Calculations with LDA in Quantum ESPRESSO show at which biaxial strain in the (100) plane the minimum direct gap of SrZrAl6O12 (C2) comes to 3.581 eV, within 0.020 eV. These calculations start from structures relaxed beforehand with PBE. Only the settings -3, -2, -1 and 0 % are available for runs.

The search begins at 0 %, with a result of 3.203 eV. The search started from an extreme setting. That run gave a value that was too low. All remaining settings therefore lie on one side. The next choice was -2 %, which gave 3.489 eV. A straight line through the last two runs reaches the target at about -2.6 %. The nearest available setting is -3 %. It gives 3.589 eV. The value falls within the tolerance. The search took three runs in all.

All runs described above are listed here in order.

```
strain (%)  minimum direct gap (eV)
0                             3.203
-2                            3.489
-3                            3.589
```